Task: find the share of Ta replaced by Nb that brings the density of Ta3CN2 (Amm2) to 13.622 g/cm³ (tolerance 0.300 g/cm³). Method: PBE, program: VASP 6.6.1. Admissible settings: 0, 33.3, 66.7 and 100 %. No intermediate values can be computed.

First run: 66.7 %, result 9.559 g/cm³. The value is too low, and the direction is not yet known. A second run at 0 % gives 13.679 g/cm³. This meets the target 13.622 g/cm³ within the tolerance. The search ends, having taken two runs. Interpolation places exactly 13.622 g/cm³ at roughly 0.9 %.